Tuning the density of GaAlSb2 (Cm) by share of Sb replaced by As

At which share of Sb replaced by As does the density of GaAlSb2 (Cm) equal 4.447 g/cm³, within 0.020 g/cm³? The question is answered by PBE calculations in VASP. No settings other than 0, 25, 50, 75 and 100 % are accessible to calculation.

The initial run is made at 0 % and gives 4.688 g/cm³. At the limit of the range the value obtained was higher than required. The search therefore moves inward to 50 %, for which the calculation gives 4.562 g/cm³. A straight line through the last two runs reaches the target at about 96 %. The nearest available setting, 100 %, gives 4.328 g/cm³. Drawing a straight line through the two latest results gives about 75 % for the target. The run is made at 75 %, the nearest available setting, and yields 4.457 g/cm³. This result lies within the tolerance, and the search ended.